Searching crystals that contain phosphorus for a chosen maximum zone-centre phonon frequency without LO shift

This part looks for a crystal among 10 crystals that contain phosphorus whose maximum zone-centre phonon frequency without LO shift is 334.6 cm⁻¹, with a tolerance of 2.0 cm⁻¹. Candidates are calculated one after the other with GFN1-xTB, using tblite 0.8.0. From previous calculations, the bulk modulus is known for all of the candidates. These values are collected in the table.

| candidate | structure | bulk modulus (GPa) |
|---|---|---|
| In3As2P | Cmc2_1 | 57.8 |
| Al4As2PN | P-42m | 72.6 |
| AlGa2In3P6 | P3m1 | 69.8 |
| GaIn4AsP4 | R3m | 65.8 |
| Al2GaAsP2 | Imm2 | 67.3 |
| Al2GaIn3P6 | P3m1 | 69.1 |
| Al2GaIn2P5 | C2 | 70.8 |
| In7P6N | Imm2 | 66.1 |
| Al7As3P4 | Cm | 69.1 |
| B3AsP2 | Pmm2 | 159.1 |

For crystals that contain phosphorus, previous calculations suggest that a higher bulk modulus usually goes together with a higher maximum zone-centre phonon frequency without LO shift. The search made use of this trend.

The first calculation is for Al2GaIn2P5 and gives 400.4 cm⁻¹.

This is too high, so the next candidate has a lower bulk modulus: In3As2P, with 57.8 GPa. It gives 334.9 cm⁻¹.

This is within the tolerance of the target, so this crystal is the one that was looked for.